Selecting one of the crystals of space group P-3m1 by its elastic constant C12

The problem is to find which of 14 crystals of space group P-3m1 has an elastic constant C12 of 60.55 GPa, within 4.00 GPa. The elastic constant C12 is calculated with PET-OMat-S in UPET 0.3.1, for one candidate at a time. The volume per atom of each candidate is known from earlier calculations and is listed in the following table.

| candidate | volume per atom (Å³) |
|---|---|
| Zr2InTe3 | 28.9 |
| Ga3Ag2 | 19.4 |
| GaAuS2 | 18.4 |
| ZrTi2WN4 | 10.6 |
| Cs2BaHfS4 | 31.2 |
| ZnFeTe2 | 20.2 |
| TiTa2CN2 | 10.6 |
| Ti2Nb4C3 | 14.0 |
| Cs3As2I9 | 46.1 |
| TlIr2Sn2 | 20.9 |
| Mn3Al2Co6Sb | 12.2 |
| VMnAs2 | 15.9 |
| TlIr2Si2 | 17.4 |
| TlIr2Ge2 | 18.8 |

The choice is guided by a tendency seen in earlier results for crystals of space group P-3m1: a larger volume per atom mostly goes with a lower elastic constant C12.

The first candidate is Cs3As2I9. Its elastic constant C12 comes out as 4.25 GPa. As the result is too low, we proceed to Zr2InTe3, whose volume per atom of 28.9 Å³ is smaller. The calculation gives 24.61 GPa. The result falls short of the target. We therefore turn to ZnFeTe2, whose volume per atom is smaller at 20.2 Å³, and obtain 46.32 GPa. A linear estimate from the last two results places the target near a volume per atom of 14.5 Å³. The closest remaining candidate is Ti2Nb4C3, with 14.0 Å³. It yields 106.68 GPa. The last two results suggest, on a straight line, a volume per atom of about 18.7 Å³. We therefore calculate TlIr2Ge2, whose volume per atom of 18.8 Å³ is the closest remaining, and obtain 116.90 GPa. The result for TlIr2Ge2 does not follow the expected tendency, moving away from the target. We conclude that the volume per atom is not all that counts and carry on. Since the value is too high, the next candidate should have a larger volume per atom. We choose Ga3Ag2 (19.4 Å³), which gives 58.03 GPa. This crystal is therefore the one sought, and the search ends here.